**Searching crystals of space group Cmmm for a target density of states near the Fermi level**

Among 10 crystals of space group Cmmm, we want one whose density of states near the Fermi level is 0.537 states/eV per atom, within 0.030 states/eV per atom. The density of states near the Fermi level is calculated for each candidate in turn, with revPBE in SIESTA. Before these calculations, the structures were relaxed with a different method, PBE. Each candidate's mean atomic mass is known beforehand and is listed here.

<table>
<tr><th>candidate</th><th>mean atomic mass (u)</th></tr>
<tr><td>ZrTi3N4</td><td>36.36</td></tr>
<tr><td>Co3Rh</td><td>69.93</td></tr>
<tr><td>AlFe2B2</td><td>32.06</td></tr>
<tr><td>LaNiHgSi</td><td>106.57</td></tr>
<tr><td>Fe5Pt2Ru</td><td>96.31</td></tr>
<tr><td>Mn2AlB2</td><td>31.70</td></tr>
<tr><td>RuGeO4</td><td>39.62</td></tr>
<tr><td>TiNbO4</td><td>34.13</td></tr>
<tr><td>ZrMo3N4</td><td>54.39</td></tr>
<tr><td>TiAl2</td><td>33.94</td></tr>
</table>

Within crystals of space group Cmmm, the density of states near the Fermi level is mostly higher when the mean atomic mass is higher, based on earlier results. We lean on that here. The first candidate is ZrTi3N4, and its density of states near the Fermi level comes out at 0.423 states/eV per atom. Too low. Next is RuGeO4, whose mean atomic mass is higher at 39.62 u, and it gives 0.534 states/eV per atom. So this is the one, and the search ends here.